Target surface energy for ScN (rock salt): search over thickness of a film with (001) faces

Calculations with PET-MAD-S 1.6+D3(BJ) in UPET are used to determine the thickness of a film with (001) faces at which the surface energy of ScN (rock salt) equals 1.814 J/m², within 0.004 J/m². Runs can be performed at 4.5, 9, 13.5 and 18 Å, and at no other setting.

A first calculation at 13.5 Å gives 1.824 J/m². The result exceeds the target. To establish the direction, a second run is made at 18 Å. It gives 1.828 J/m².

The last step went in the wrong direction, so the next run is at 9 Å, on the other side. It gives 1.815 J/m². This meets the target within the tolerance. In total, three runs were needed.

Table of all runs, listed in the order in which they were carried out:

```
thickness (Å)  surface energy (J/m²)
13.5                           1.824
18                             1.828
9                              1.815
```